Which of 10 films with (110) faces has a density of states near the Fermi level of 0.79 states/eV per atom, within 0.02 states/eV per atom? To answer this, we calculate the density of states near the Fermi level with r2SCAN in the unnamed plane-wave code, one candidate at a time. Each candidate's mean nearest-neighbour distance has been calculated before, and the values are summarised below.

| candidate | crystal structure | film | mean nearest-neighbour distance (Å) |
|---|---|---|---|
| TiSiGe(110) | Fdd2 | 8.5 Å | 2.5366 |
| FeCo(110) | CsCl type | 12.1 Å | 2.4271 |
| TaMoN(110) | P4/nmm | 10.8 Å | 2.1546 |
| Ti2ZnSn(110) | Pmmm | 4.7 Å | 2.7314 |
| MnAl2Ni(110) | P4/mmm | 9.9 Å | 2.4744 |
| CoSi2(110) | fluorite | 5.6 Å | 2.2736 |
| MoB4(110) | Immm | 12.6 Å | 1.8351 |
| Ti2CN(110) | P4/mmm | 6.4 Å | 2.0876 |
| Ta5CoMo4(110) | – | 9 Å, Co at the surface | 2.6627 |
| LaC2(110) | I4/mmm | 14.0 Å | 1.7404 |

Since earlier results for films with (110) faces show that a larger mean nearest-neighbour distance mostly goes with a higher density of states near the Fermi level, we can use the mean nearest-neighbour distance to guide the choice.

For the first candidate, CoSi2(110), the density of states near the Fermi level is 0.46 states/eV per atom. Below the target: a larger mean nearest-neighbour distance is needed, and Ta5CoMo4(110), at 2.6627 Å, gives 0.78 states/eV per atom. This matches the target within the tolerance, so this crystal is the one we were looking for.